**Screening films with (101) faces for a wanted value of the work function**

This experiment searches 12 films with (101) faces for a work function of 4.3 eV, allowing 0.1 eV either way. Each candidate is calculated separately with PBE, using the unnamed plane-wave code.

The following values of mean nearest-neighbour distance come from earlier calculations on the candidates.

| candidate | crystal structure | film | mean nearest-neighbour distance (Å) |
|---|---|---|---|
| FeO(101) | P4_2/mmc | 4.9 Å | 1.88 |
| ZnAuPd2(101) | – | 9 Å, Au at the surface | 2.61 |
| TiCu(101) | P4/nmm | 13.8 Å | 2.59 |
| Ba2YCu3O6(101) | P4/mmm | 3.7 Å | 2.02 |
| CrSb2(101) | I4/mcm | 8.6 Å | 2.75 |
| Na2Zn(101) | I4/mcm | 6.7 Å | 2.92 |
| Al2Fe3Ni5(101) | – | 10 Å, Al at the surface | 2.49 |
| Zr2Al(101) | I4/mcm | 8.5 Å | 2.82 |
| Cu3SO2(101) | – | 8 Å, S at the surface | 1.96 |
| ZnPd(101) | P4/mmm | 17.7 Å | 2.64 |
| Cu3SeO2(101) | – | 8 Å, Se at the surface | 1.99 |
| Mn2Fe3Ni5(101) | – | 10 Å, Mn at the surface | 2.48 |

In earlier results for films with (101) faces, those with a larger mean nearest-neighbour distance mostly had a smaller work function. This trend is used to decide which candidate to try next. Zr2Al(101) is calculated first, and its work function is 3.6 eV. The value is too low, so the search turns to a smaller mean nearest-neighbour distance: Mn2Fe3Ni5(101), at 2.48 Å, gives 4.7 eV. A straight line through the last two results puts the target at a mean nearest-neighbour distance of about 2.60 Å. Of the remaining candidates, ZnAuPd2(101) comes nearest (2.61 Å), and it gives 5.2 eV. With ZnAuPd2(101) the value moved away from the target, contrary to the rule of thumb. The mean nearest-neighbour distance evidently does not decide everything, and the search goes on. Because the last result exceeds the target, CrSb2(101) is taken next for its larger mean nearest-neighbour distance of 2.75 Å. Its result is 4.3 eV. That is within the tolerance, so this is the crystal the search was meant to find.